**Dependence of the lattice parameter a of GaAlP2 (P-4m2) on share of P replaced by As**

The target is a lattice parameter a of 3.9794 Å for GaAlP2 (P-4m2), within 0.0030 Å. The corresponding share of P replaced by As is located by a sequence of GFN1-xTB calculations in tblite. The available runs are restricted to 0, 25, 50, 75 and 100 %, and no intermediate settings can be computed.

The first run, at 0 %, gives 3.9615 Å. The search began at an extreme of the available settings. The value obtained there was too low, which leaves only settings on one side. Of these, 25 % is taken next and gives 3.9687 Å. The change was in the right direction but insufficient, so the next run is made further on, at 75 %. It yields 3.9983 Å. A linear estimate from the last two runs gives about 43 %. Since 50 % is the nearest available setting, it is used next, yielding 3.9804 Å. This value meets the target of 3.9794 Å within the tolerance, and no further run is needed.